This search covers 10 crystals that contain zirconium. The target is an elastic constant C12 of 70.22 GPa, within 4.00 GPa, and each candidate gets its own MACE-MPA-0 run in MACE.

Here is the volume per atom of each candidate, taken from earlier calculations.

| candidate | structure | volume per atom (Å³) |
|---|---|---|
| Zr2HfSnSe8 | I-4 | 24.57 |
| ZrCoMoSi2 | I-4m2 | 15.24 |
| ZrTaNbO6 | P3m1 | 10.84 |
| ZrNi4Cu | F-43m | 12.87 |
| Zr2HfNbO8 | I-42m | 11.45 |
| Zr2HfNb2O10 | R-3m | 10.98 |
| Sr2ZrRuO6 | P4/mmm | 13.78 |
| ScZrAg6 | P-6m2 | 18.82 |
| Ca2ZrTiO6 | P4/mmm | 13.07 |
| CaZrSO2 | P4/mmm | 17.71 |

Among crystals that contain zirconium, volume per atom and elastic constant C12 mostly move in opposite directions: a larger volume per atom tends to mean a lower elastic constant C12. This guides our choice.

We start with ZrTaNbO6, which gives 194.90 GPa.

Above target. Zr2HfSnSe8 has a larger volume per atom, 24.57 Å³, and gives 51.00 GPa.

Since the result is too low, the next candidate has a smaller volume per atom: ScZrAg6, at 18.82 Å³, giving 71.06 GPa.

This crystal fits, and the search is done after three runs.